**Matching a target mean nearest-neighbour distance among crystals that contain niobium**

The search covers 11 crystals that contain niobium. The goal is a mean nearest-neighbour distance of 2.385 Å, within 0.020 Å. Each candidate is calculated in turn with SevenNet-l3i5 in SevenNet.

The candidates and their known mean atomic mass are as follows:

| candidate | mean atomic mass (u) |
|---|---|
| NbV2MoS8 (Pmmm) | 46 |
| NbMo7N8 (P3m1) | 55 |
| NbSi4Ge6Sn (C222) | 63 |
| NbCo2NiSi2 (Pmn2_1) | 54 |
| NbRu3O8 (Cmmm) | 44 |
| Na3TaNb2O9 (P-3m1) | 39 |
| NbN (zinc blende) | 53 |
| Nb6P5C (P2/m) | 60 |
| Nb3S4 (P6_3/m) | 58 |
| Sc2NbPbO6 (R32) | 49 |
| ZrNbCN (P4/mmm) | 53 |

In crystals that contain niobium, mean atomic mass and mean nearest-neighbour distance mostly rise together, according to earlier results. So a higher mean atomic mass points to a larger mean nearest-neighbour distance. This guides the choice. NbV2MoS8 goes first and gives 2.358 Å. The value is too low. So the next pick is Sc2NbPbO6, whose mean atomic mass is higher, at 49 u. It gives 2.025 Å. The rule of thumb fails for Sc2NbPbO6, since the result moved away from the target. More than the mean atomic mass plays a role. The search goes on. With the result below the target, we chose NbSi4Ge6Sn, which had a higher mean atomic mass at 63 u, and got 2.455 Å. A straight line through the last two results puts the target at a mean atomic mass of about 61 u. Of the candidates left, Nb6P5C is closest, at 60 u. It gives 2.375 Å. This crystal matches the target. The search ends after four runs.